Among 10 crystals of three elements, we look for one with an effective hole mass of 1.3 mₑ, to within 0.1 mₑ. Candidates are calculated one after another with PBE+D3(BJ) in Quantum ESPRESSO 7.5.

From earlier calculations, the candidates have the following minimum direct gaps:

| candidate | structure | minimum direct gap (eV) |
|---|---|---|
| AlB5As6 | Amm2 | 0.681 |
| AlB7As8 | P-6m2 | 0.526 |
| MgSn3O4 | P4mm | 1.868 |
| GeSn3S8 | P2/m | 0.995 |
| CdHgI4 | P-4m2 | 1.429 |
| Cu2ICl | P4mm | 0.940 |
| Mg4H2O5 | P-3m1 | 4.505 |
| GaInSe2 | P-3m1 | 0.412 |
| LiAuI4 | P2_1/c | 0.608 |
| BiSbI6 | R3 | 2.140 |

Earlier results hold a useful trend for crystals of three elements. Their effective hole masses mostly rise with their minimum direct gaps, so a larger minimum direct gap points to a larger effective hole mass, and this guides the choice.

Starting with Cu2ICl, the effective hole mass comes out as 0.6 mₑ.

The result is too low. With a larger minimum direct gap of 2.140 eV, BiSbI6 is next and gives 1.3 mₑ.

Its value matches the target of 1.3 mₑ within the tolerance, so this is the crystal we were looking for.